Minimum direct gap of BaTiO3 (P4mm) as a function of biaxial strain in the (001) plane

Calculations with PBE in Quantum ESPRESSO were used to determine the biaxial strain in the (001) plane at which the minimum direct gap of BaTiO3 (P4mm) reaches 2.62 eV, within 0.02 eV. No settings other than -3.6, -2.4, -1.2 and 0 % were considered in the calculations.

The search is started at 0 %, where 2.38 eV is obtained. A value that was too low was obtained in the first run, which used one of the two extreme settings. The remaining candidates all lay on one side, and -1.2 % was taken next. The result was 2.51 eV. A straight line through the last two runs reaches the target at about -2.2 %. The nearest available setting is -2.4 %, which gives 2.63 eV. This value lies within the tolerance, so the search was concluded after three runs.

In the table below, the runs described above are given in chronological order.

```
strain (%)  minimum direct gap (eV)
0                              2.38
-1.2                           2.51
-2.4                           2.63
```